Out of 8 crystals of space group I4/mmm, I looked for one with a Debye temperature of 218.3 K, within 10.0 K. Each candidate was calculated in turn using SevenNet-l3i5+D3(BJ) in SevenNet. The mean atomic mass of each candidate is already known and is listed in the table below.

\begin{tabular}{lr}
\hline
candidate & mean atomic mass (u) \\
\hline
Na5Cl4F & 27.57 \\
Na2La2Si3O10 & 33.41 \\
Zr4HfO10 & 46.89 \\
Li2MgSb2O7 & 32.81 \\
Sr4Sb2O & 87.14 \\
Zr2N2O & 45.29 \\
Sc4AlN5 & 27.68 \\
Cs2SnI4Br2 & 116.88 \\
\hline
\end{tabular}

For crystals of space group I4/mmm, earlier results suggest that a higher mean atomic mass usually goes with a lower Debye temperature. This trend helped to decide which candidate to try next.

1. The calculation for Zr2N2O, the first candidate, gives 341.3 K.
2. The value is above the target, so the next candidate has a higher mean atomic mass. This is Zr4HfO10 (46.89 u), which gives 547.3 K.
3. Zr4HfO10 gives a result further from the target, which goes against the rule of thumb and shows that the mean atomic mass is not all that counts. The search continues below. Since the result is too high, I moved to Sr4Sb2O, whose mean atomic mass is higher at 87.14 u, and this gives 217.7 K.

This lies close enough to the target of 218.3 K, so the search ended with this crystal after three runs.